At which share of P replaced by As does the mean nearest-neighbour distance of NbP (I4_1md) reach 2.60 Å, within 0.01 Å? Calculations with SevenNet-l3i5 in SevenNet 0.13.0 are used to find out. The accessible settings are limited to 0, 25, 50, 75 and 100 %.

The search begins at 50 %, which gives 2.57 Å. A second point is needed, as the first is too low and says nothing about the trend. At 75 % the value is 2.61 Å.

The search ends here, after two runs. The result is within the tolerance. For exactly 2.60 Å, interpolation between the runs suggests a setting of about 68.8 %.